This section follows a search through 15 crystals of two elements for a minimum direct gap of 4.7 eV, with a tolerance of 0.2 eV, where each candidate was calculated in turn with PBE in Quantum ESPRESSO 7.5. The geometries were taken from an earlier relaxation with PBEsol. Each candidate's mean atomic mass, available before the search, appears in the table below.

```
candidate	mean atomic mass (u)
Li3P (P6_3/mmc)	12.95
ZnSe (R3m)	72.18
SiC (wurtzite)	20.05
PbS (rock salt)	119.63
SnO2 (P6_222)	50.24
SiGe (R3m)	50.36
CaBr2 (Pnnm)	66.63
PbTe (rock salt)	167.40
WO3 (P6/mmm)	57.96
HfO2 (Pbca)	70.16
Y2O3 (R-3c)	45.16
CdSe (wurtzite)	95.69
CsCl (rock salt)	84.18
SiO2 (P4_12_12)	20.03
Na2Te (antifluorite)	57.86
```

For crystals of two elements, previous results indicate that the minimum direct gap is mostly smaller when the mean atomic mass is higher, and the search made use of this.

For PbS, the first candidate, the calculated minimum direct gap is 0.3 eV. As the result falls short of the target, SiO2, with a lower mean atomic mass of 20.03 u, is calculated next and gives 5.6 eV. A linear estimate from the two latest results places the target near a mean atomic mass of 36.94 u, so Y2O3, whose mean atomic mass of 45.16 u is the closest among those remaining, is next. It gives 4.7 eV. This is the crystal the search was looking for, so no further candidates were examined.